# Tuning the volume per atom of Al2CoNi (P4/mmm) by varying the strain along [110] under uniaxial stress

Runs with MACE-MPA-0 in MACE are to find the strain along [110] under uniaxial stress at which the volume per atom of Al2CoNi (P4/mmm) is 11.73 Å³, within 0.01 Å³. Settings other than -3, -2, -1 and 0 % cannot be run.

At -3 % the result is 11.70 Å³. Stretching a crystal usually gives it more volume. With the value too low, this points to -1 %, which gives 11.77 Å³. The last two points, joined by a straight line, give about -2.1 %. Closest available is -2 %, giving 11.73 Å³. This lies within tolerance. No further runs are needed.